Among 11 crystals of space group Cmmm, we look for a volume per atom of 12.058 Å³, within 0.200 Å³. The volume per atom of each candidate is calculated in turn, with PBE+U in SIESTA.

The mean atomic mass of all candidates is known beforehand and is given in the table.

| candidate | mean atomic mass (u) |
|---|---|
| Ba3Zr2SnO9 | 57.14 |
| ZrGeO4 | 37.98 |
| ZrTiO4 | 33.85 |
| MnNiF4 | 31.60 |
| HfTi3O8 | 37.51 |
| ZrSiO4 | 30.55 |
| SiGeO4 | 27.45 |
| ZrTi3O8 | 30.23 |
| ZrHfO4 | 55.62 |
| ZrTi3S8 | 40.94 |
| BaSrHf2O6 | 67.79 |

Earlier results for crystals of space group Cmmm show that those with a higher mean atomic mass mostly have a larger volume per atom. We use this to guide the choice.

We begin with ZrTi3S8, which gives 21.226 Å³. The result is above the target, so the next candidate should have a lower mean atomic mass. We take SiGeO4, whose mean atomic mass is 27.45 u, and get 9.012 Å³. The linear estimate gives a mean atomic mass of about 30.81 u. The nearest candidate left is ZrSiO4, whose mean atomic mass is 30.55 u, and its result is 10.600 Å³. A linear estimate from the last two results points to a mean atomic mass near 33.40 u. The closest remaining candidate is ZrTiO4 (33.85 u), which gives 12.026 Å³. So this crystal fits the target within the tolerance, and we stop here.